We ask at which biaxial strain in the (0001) plane the mean nearest-neighbour distance of BP (P-6m2) reaches 1.8251 Å, within 0.0040 Å. GFN1-xTB calculations in tblite answer this. Calculations are available only at -2, -1, 0, +1 and +2 %.

The search begins at 0 %, with a result of 1.8630 Å. The current result is too high. It is known that stretching a crystal usually moves its atoms apart. The search therefore moves to -1 %, which gives 1.8444 Å. A straight line through the last two runs reaches the target at about -2.0 %. The nearest available setting is -2 %. It gives 1.8258 Å. It matches the target of 1.8251 Å within the tolerance. No further runs are needed.